My goal was to find, among 10 films that contain phosphorus, one whose surface energy comes to 2.4 J/m² within 0.1 J/m². I ran LDA calculations in CP2K for one candidate at a time.

For each candidate, the mean nearest-neighbour distance is known from calculations done before:

| candidate | crystal structure | film | mean nearest-neighbour distance (Å) |
|---|---|---|---|
| LaNi2P2(100) | I4/mmm | 8.0 Å | 2.32 |
| Al2GaAs2P(010) | Imm2 | 5.9 Å | 2.38 |
| CaGeBP(100) | P4/nmm | 4.0 Å | 2.12 |
| MnP(001) | Pnma | 5.8 Å | 2.23 |
| AlP(10-10) | wurtzite | 10.0 Å | 2.30 |
| BP(110) | zinc blende | 6.4 Å | 1.89 |
| Ni2AsP(11-20) | P-6m2 | 7.0 Å | 2.23 |
| Ga2AsP(11-20) | R3m | 7.8 Å | 2.34 |
| GaInSbP(11-20) | P3m1 | 8.4 Å | 2.47 |
| AlGaSbP(11-20) | R3m | 4.1 Å | 2.36 |

I chose with one rule in mind: for films that contain phosphorus, earlier results show the mean nearest-neighbour distance and the surface energy mostly move in opposite directions, so a larger mean nearest-neighbour distance points to a lower surface energy. I started with GaInSbP(11-20), whose surface energy came out at 0.3 J/m². That was too low. I tried CaGeBP(100) next, with a mean nearest-neighbour distance of 2.12 Å, which is smaller, and found 0.8 J/m². Too low. Next I took BP(110), whose mean nearest-neighbour distance is smaller (1.89 Å), and got 2.4 J/m². So this is the crystal I was looking for, and I stopped after three runs.